We searched 15 crystals of space group P-3m1 for one with a volume per atom of 25.073 Å³, within 0.600 Å³, computing the volume per atom of each candidate in turn with PBE+D3(BJ) in VASP. The table gives the known mean atomic mass of every candidate.

| candidate | mean atomic mass (u) |
|---|---|
| Al2HgSiO6 | 38 |
| TiSn2Te6 | 117 |
| TiVS4 | 38 |
| HC | 7 |
| GeSeS | 61 |
| Sc2Zn2S5 | 42 |
| Al2GePbO6 | 43 |
| Mo2TeSe2S | 85 |
| ReTeSe | 131 |
| VMoS4 | 46 |
| AlB2N3 | 15 |
| CdCl2 | 61 |
| ZrSn3Se8 | 90 |
| PtAs2 | 115 |
| ZrTe2O8 | 43 |

The choice is guided by earlier results for crystals of space group P-3m1, in which a higher mean atomic mass mostly came with a larger volume per atom.

A first calculation for HC yields a volume per atom of 6.327 Å³. The value is below the target, and the next candidate therefore has a higher mean atomic mass. For TiSn2Te6, with 117 u, the result is 28.764 Å³. The last two results, taken on a straight line, call for a mean atomic mass near 99 u, and the best match remaining, ZrSn3Se8 with 90 u, gives 25.347 Å³. The target, 25.073 Å³, is thus matched within the tolerance, and the search ends with this crystal after three runs.